This part of the data set records a search for the pressure that brings the change in volume per atom of FePd2Pt (Heusler) to -3.2 %, to within 0.2 %, using calculations with PBEsol in GPAW 26.7.0. The settings available for runs are 2, 4, 6 and 8 GPa, and each run uses exactly one of them.

A first calculation at 8 GPa returns -3.5 %. The search began at one end of the settings, where the result turned out too low. Only one direction was left open after that, and the following run, at 6 GPa, gave -2.7 %. No setting met the tolerance. 6 GPa and 8 GPa are neighbouring settings whose results lie on either side of the target of -3.2 %, but neither comes close enough. The closer of the two is 8 GPa, with -3.5 %, and a straight line between the two results reaches the target at about 7.2 GPa.